The aim is to find the biaxial strain in the (0001) plane at which the maximum zone-centre phonon frequency without LO shift of Ge (P6_3/mmc) reaches 274 cm⁻¹, within 1 cm⁻¹. Calculations with PW91 in VASP are used to answer this. Because the runs were restricted to -2, -1, 0, +1 and +2 %, intermediate settings are not considered here.

Starting at +2 %, the calculation returns 262 cm⁻¹. Because the opening run at the extreme end of the range already produced a value below the target, the search could move in one direction only. At +1 % the result was 267 cm⁻¹. The last two runs, joined by a straight line, point to roughly −0.4 %. Since 0 % is the nearest setting available, it is calculated next and gives 274 cm⁻¹. This lies within the tolerance, and the search ends.

Listed in the table that follows are all of the runs discussed above, from first to last.

| strain (%) | max. phonon at Γ, no LO shift (cm⁻¹) |
|---|---|
| 2 | 262 |
| 1 | 267 |
| 0 | 274 |